There are 12 crystals of three elements to choose from. We want one whose minimum direct gap is 0.702 eV, within 0.080 eV, and we calculate one candidate at a time with LDA in Quantum ESPRESSO 7.5. The crystal structures were relaxed beforehand with r2SCAN, a different method from the one used for these values. Each candidate comes with a known mean atomic mass, as listed here.

| candidate | structure | mean atomic mass (u) |
|---|---|---|
| TaNbO5 | I4mm | 50.6 |
| Al3In5N8 | C2/m | 47.9 |
| CsAuBr3 | I4/mmm | 113.9 |
| YTaS4 | C2/c | 66.3 |
| HfTi3O8 | Cm | 37.5 |
| GaInO3 | R3c | 46.5 |
| Zn2HgS3 | R3m | 71.3 |
| Zr3Ge3N8 | R3 | 43.1 |
| LiInS2 | I-42d | 46.5 |
| LiIrS2 | P-3m1 | 65.8 |
| B3As2N | Imm2 | 32.7 |
| KNbO3 | R3m | 36.0 |

Among crystals of three elements, a higher mean atomic mass has mostly gone with a smaller minimum direct gap in earlier results. This helps us decide which candidate to try. The first candidate is KNbO3, which gives 3.187 eV. The value is above the target. We therefore choose CsAuBr3, which has a higher mean atomic mass of 113.9 u, and obtain 0.626 eV. This crystal meets the target of 0.702 eV. The search took two runs.